Adjusting strain along [001] under uniaxial stress to reach a set uniaxial stress in AlPtMo6 (Pm-3)

Runs with PBEsol in VASP 6.6.1 were made to find the strain along [001] under uniaxial stress at which AlPtMo6 (Pm-3) had a uniaxial stress of -9.45 GPa, within 0.90 GPa. Calculations could be carried out only at -2, -1, +1 and +2 %.

At -1 %, the first run gave -4.69 GPa.

The current value was too high, and more stretching needs more tensile stress. Accordingly, -2 % was chosen as the next setting. Its run gave -9.71 GPa. The result lay close enough to the target of -9.45 GPa, so the search stopped here.